Calculations with PBE in VASP determine at which biaxial strain in the (001) plane the volume per atom of Ta2Mn2O7 (Fd-3m) comes to 12.714 Å³ within 0.020 Å³. The available settings are limited to -0.8, 0, +0.8 and +1.6 %.

At 0 %, the first calculation yields 12.574 Å³. The current value is too low. Since stretching a crystal usually gives it more volume, the next run uses +0.8 % and gives 12.707 Å³. The result meets the target of 12.714 Å³ within the tolerance, so the search stops after two runs.